## Going through crystals of space group R-3 that contain oxygen for one with the wanted effective electron mass

Which of these 11 crystals of space group R-3 that contain oxygen has an effective electron mass of 0.78 mₑ, give or take 0.04 mₑ? We work through them one by one with PBEsol runs in Quantum ESPRESSO.

The table below gives the band gap of each candidate, taken from earlier calculations.

```
candidate	band gap (eV)
NaSbO3	2.8
Ba2LaTaO6	3.7
La4Al3GaO12	4.1
GePbB2O6	3.7
ZrAg2WO6	1.4
Sr2ScBiO6	2.1
SiPbB2O6	4.5
SnPbB2O6	3.3
InTlB2O6	1.6
IClO	1.0
La2AlGaO6	4.3
```

In earlier results for crystals of space group R-3 that contain oxygen, those with a larger band gap mostly showed a larger effective electron mass. So we lean on the band gap when choosing.

We started with Sr2ScBiO6. Its effective electron mass comes out at 0.65 mₑ. That falls short. Trying a larger band gap with NaSbO3 (2.8 eV) gives 0.39 mₑ. The result for NaSbO3 goes against the guide, so there is more at play than band gap. We keep going. Since the result is below the target, I picked La2AlGaO6, whose band gap is larger, at 4.3 eV. It came out at 1.33 mₑ. Linear estimate: a band gap of about 3.4 eV. The nearest remaining candidate is SnPbB2O6 at 3.3 eV, which gives 0.51 mₑ. Below target. Next is Ba2LaTaO6, with a larger band gap (3.7 eV). Result: 0.80 mₑ. That settles it: this is the crystal we were looking for.